Which of 11 crystals of space group P3m1 has a minimum direct gap of 4.18 eV, within 0.10 eV? The minimum direct gap is calculated with B3LYP in VASP 6.6.1, one candidate at a time. Structures used here come from an earlier relaxation with PBEsol. Each candidate's mean atomic mass is known beforehand and shown in the table below.

| candidate | mean atomic mass (u) |
|---|---|
| AlGaInN3 | 42.3 |
| Li2BrCl | 32.3 |
| AlGaInP3 | 50.7 |
| Cd6SeS5 | 76.1 |
| YScGaN3 | 40.9 |
| HfSiC2 | 57.6 |
| AlGaInAs3 | 72.7 |
| AlGaInSb3 | 96.1 |
| MgZn4CdO6 | 41.2 |
| ScGaIn2Sb4 | 103.9 |
| AlGa2N3 | 34.7 |

Guiding the choice here is a trend from earlier results for crystals of space group P3m1, in which a higher mean atomic mass mostly comes with a smaller minimum direct gap. Starting with AlGaInP3, the minimum direct gap comes out as 2.36 eV. Too low. Next comes Li2BrCl, whose mean atomic mass is lower at 32.3 u, and it gives 6.80 eV. From a linear estimate through the last two results, the target lies near a mean atomic mass of 43.2 u. The closest remaining candidate is AlGaInN3, at 42.3 u, giving 2.43 eV. The last two results, joined by a straight line, suggest a mean atomic mass near 38.3 u. Next is YScGaN3 (40.9 u), the closest remaining, with 3.40 eV. Since the result is too low, AlGa2N3 is chosen for its lower mean atomic mass (34.7 u). It gives 4.11 eV. Here the result falls within the tolerance, identifying this crystal as the one looked for.